The target is a volume per atom of 18.2 Å³, with a tolerance of 0.6 Å³, among 14 crystals of space group P3m1. Each candidate is calculated separately with SOGGA in VASP.

Here is the mean atomic mass for all candidates, which was known beforehand.

| candidate | mean atomic mass (u) |
|---|---|
| Hg3Se2S | 132.0 |
| Zn3Se2S | 64.4 |
| SrGaSiH | 46.6 |
| Ta2Nb2CN | 95.6 |
| ZnCuO2 | 40.2 |
| Ti2Ta2CN | 80.6 |
| Zr2Ta2CN | 95.1 |
| ZnCuTe2 | 96.0 |
| Ga2InAsN2 | 59.5 |
| AlGa2AsN2 | 44.9 |
| Al3GaIn2N6 | 38.7 |
| Cd3Se2S | 87.9 |
| Al3GaIn2As6 | 69.2 |
| Al3GaIn2P6 | 47.2 |

For crystals of space group P3m1, earlier results link a higher mean atomic mass to a larger volume per atom in most cases. This is used to pick the next candidate.

The first candidate is Cd3Se2S, with a volume per atom of 26.8 Å³. To bring the value down, the next candidate has a lower mean atomic mass: SrGaSiH (46.6 u). The result is 17.8 Å³. That result is within the tolerance of the target, so this is the crystal the search was after.